Tuning the pressure of Cu (Pm-3m) by adjusting the volume per atom

The question here is at which volume per atom the pressure of Cu (Pm-3m) reaches 6 GPa, within 2 GPa. We answer it with LDA calculations in VASP. We were able to run the calculations at 11.59, 12.094, 13.606 and 14.11 Å³, and at no other settings.

Starting at 11.59 Å³, we obtain 15 GPa.

With the value too high, the choice of the next setting follows from the fact that a smaller volume means a higher pressure. Accordingly, 12.094 Å³ is tried next, and it yields 7 GPa. Since this matches the target of 6 GPa within the tolerance, no further runs are needed.